We determine the biaxial strain in the (0001) plane at which Al4GaN5 (R3m) has a volume per atom of 10.676 Å³. The tolerance is 0.030 Å³. Calculations use PBEsol as implemented in VASP 6.6.1. Calculations are available only at -1.6, -0.8, 0, +0.8 and +1.6 %.

The initial setting is +1.6 %. It yields 10.937 Å³.

The result to date is too high. The next step follows from the fact that stretching a crystal usually gives it more volume. Setting 0 % gives 10.660 Å³. This agrees with the target within the tolerance, and the search ends.